**Adjusting share of O replaced by F to reach a target lattice parameter c in InGaZnO4 (R3m)**

Target for this search: a lattice parameter c of 28.25 Å for InGaZnO4 (R3m), within 0.10 Å, set by choosing the share of O replaced by F. The runs are done with PET-OMAD-S in UPET. The available settings are 0, 3.57, 6.25 and 25 %, and runs at settings in between are not possible.

A first run at 6.25 % comes out at 26.08 Å.

As the value is below the target and the direction is not yet known, a run at 25 % follows. The result is 28.29 Å. With this result inside the tolerance, no further runs are needed.